Goal: find the biaxial strain in the (110) plane at which Li2S (antifluorite) has a maximum zone-centre phonon frequency without LO shift of 376.6 cm⁻¹ within 1.0 cm⁻¹, using PBEsol calculations in Quantum ESPRESSO 7.5. Sampling is restricted to -1.5, 0, +1.5 and +3 %, with nothing in between.

The search begins at -1.5 %, with a result of 404.7 cm⁻¹. Too high: that was the outcome of the first run, made at the end of the available range. With the search now confined to one side, +1.5 % is tried next and gives 381.9 cm⁻¹. That step went the right way but not far enough, so +3 % is next. It gives 377.1 cm⁻¹. The target of 376.6 cm⁻¹ is met within the tolerance, and the search is complete after three runs.